Calculations with PBEsol in VASP serve to find the biaxial strain in the (0001) plane that brings the birefringence of ZnCO3 (R-3c) to -0.270, to within 0.001. Calculations are available only at 0, +0.5, +1 and +1.5 %, so the answer must be chosen from these settings.

Starting at 0 % gives -0.255.

The value from the first run, made at a limiting setting, exceeds the target. The search therefore continues on the only side left, where +0.5 % gives -0.260.

A straight line through the two latest results gives about +1.50 % for the target. The nearest available setting, +1.5 %, yields -0.270.

With this result inside the tolerance, the search stops.